**Dependence of the basal-plane thermal expansion coefficient at 300 K of GaCuO2 (R-3m) on pressure**

For GaCuO2 (R-3m), the pressure was sought at which the basal-plane thermal expansion coefficient at 300 K equals 8.89 ×10⁻⁶/K to within 0.20 ×10⁻⁶/K, using UPET with PET-OMAD-S. Runs can be carried out at 0, 5, 10, 15 and 20 GPa and at no other settings.

The first setting tested was 0 GPa, giving 10.87 ×10⁻⁶/K. The first run was made at the extreme end of the available settings, and its result was too high. Only settings on one side therefore remain, and 5 GPa was taken next. It gave 8.84 ×10⁻⁶/K. This is within the tolerance of the target, and the search was ended after two runs.